Pressure as a means to set the band gap of Sn3Se4S2 (R3)

The question is at which pressure the band gap of Sn3Se4S2 (R3) reaches 0.98 eV, within 0.01 eV. Calculations with HSE06@PBE in GPAW answer it. These calculations start from structures relaxed with PBE+D3(BJ). The available runs are limited to 0, 0.5, 1, 1.5 and 2 GPa.

The first run, at 0 GPa, gives 1.26 eV. Too high a result at the end of the range leaves only one direction open. The first run gave such a result. The next run therefore uses 0.5 GPa. It yields 1.17 eV. By a linear estimate from the last two runs, the target lies at about 1.56 GPa. The next run is at 1.5 GPa, the closest setting. It gives 1.04 eV. A straight line through the last two points crosses the target at about 1.96 GPa. The run at 2 GPa, the nearest setting, gives 0.98 eV. At 2 GPa, the value is 0.98 eV. This meets the target.